**Which of the crystals of space group Pm has the wanted effective hole mass**

Here is how I searched 15 crystals of space group Pm for an effective hole mass of 1.1 mₑ, within 0.1 mₑ. The runs used r2SCAN in VASP 6.6.1, one candidate at a time. I didn't relax the structures with the method used here. They had been relaxed with PBEsol beforehand. These are the band gaps from earlier calculations, one per candidate.

| candidate | band gap (eV) |
|---|---|
| KInH2O2 | 0.442 |
| Al6Sb5As | 1.081 |
| AlGa2BN4 | 3.382 |
| Au2SeC2SN2 | 2.011 |
| CaZrTiPbO6 | 3.306 |
| Mg2ZnCdS3O | 1.804 |
| Si2GeSnO8 | 3.031 |
| GaInSeS | 1.140 |
| BaSrTe2O6 | 2.370 |
| LaLu4Y3O12 | 4.988 |
| BiSbTe2S | 0.448 |
| Al2GaBN4 | 4.213 |
| MgZnCd2Se4 | 1.708 |
| Cu2SeC2SN2 | 2.223 |
| Ag2SeC2SN2 | 2.337 |

For crystals of space group Pm, earlier results show a clear trend. A larger band gap usually means a larger effective hole mass. So I picked candidates with that in mind.

The first run was for GaInSeS. It gave an effective hole mass of 0.5 mₑ. The value was too low, so the next candidate needed a larger band gap. BaSrTe2O6 has 2.370 eV. Its result was 0.7 mₑ. The last two results, on a straight line, call for a band gap near 4.830 eV. Among the remaining crystals, LaLu4Y3O12 is closest with 4.988 eV. Its result was 1.1 mₑ. This one fits, so I stopped here.